**Searching among magnesium-doped crystals that contain oxygen for a chosen change in volume per atom**

To find a crystal among 10 magnesium-doped crystals that contain oxygen whose change in volume per atom is -0.57 %, within 0.10 %, we run PET-OMat-S+D3(BJ) calculations in UPET for one candidate at a time.

The table below lists the distance to the site's neighbours of each candidate, taken from earlier calculations.

| candidate | crystal structure | defect | mean distance to neighbours (Å) |
|---|---|---|---|
| Al4GeO8 | C2/m | Mg-doped, cell of 26 atoms | 2.0484 |
| ZnGeO3 | R-3 | Mg-doped, cell of 40 atoms | 2.0357 |
| ScIn3O6 | R3 | Mg-doped, cell of 40 atoms | 2.1448 |
| La2AlFeO6 | R-3 | Mg-doped, cell of 40 atoms | 2.0290 |
| LiVPO5 | Pnma | Mg-doped, cell of 32 atoms | 2.0855 |
| LiTaO3 | R3c | Mg-doped, cell of 40 atoms | 2.0932 |
| LiAlO2 | P4_12_12 | Mg-doped, cell of 32 atoms | 1.9878 |
| AlGaO3 | R3c | Mg-doped, cell of 40 atoms | 2.0795 |
| YAl2BiO6 | R32 | Mg-doped, cell of 40 atoms | 2.1153 |
| Al3InO6 | R3 | Mg-doped, cell of 40 atoms | 2.1185 |

Since earlier results for magnesium-doped crystals that contain oxygen show that a larger distance to the site's neighbours mostly goes with a smaller change in volume per atom, this trend serves as a guide in the search.

For Mg-doped AlGaO3, the first candidate, the result is 0.51 %.

The result is too high. Following the rule of thumb, we pick Mg-doped Al3InO6, which has a larger distance to the site's neighbours of 2.1185 Å, and obtain -0.82 %.

From a linear estimate based on the last two candidates, a distance to the site's neighbours of about 2.1112 Å should meet the target. The nearest remaining crystal is Mg-doped YAl2BiO6, with 2.1153 Å, and its result is -0.61 %.

This is the crystal we wanted, and the search ended after three runs.